**Biaxial strain in the (001) plane required for a target volume per atom in Sr3Fe2Br2O5 (I4/mmm)**

At which biaxial strain in the (001) plane does the volume per atom of Sr3Fe2Br2O5 (I4/mmm) come to 16.50 Å³, to within 0.01 Å³? Calculations with PBE+D3(BJ) in the unnamed code are used to find out. Only the settings 0, +0.5, +1 and +1.5 % can be run.

The search starts at 0 %, with a result of 16.37 Å³. Given that the present value is too low and that stretching a crystal usually gives it more volume, the appropriate next setting is +0.5 %. It gives 16.42 Å³. The linear estimate is +1.30 %. The next run is therefore at +1.5 %, and it gives 16.51 Å³. The deviation from the target is within the tolerance, which ends the search.

The following table lists all runs in chronological order.

| strain (%) | volume per atom (Å³) |
|---|---|
| 0 | 16.37 |
| 0.5 | 16.42 |
| 1.5 | 16.51 |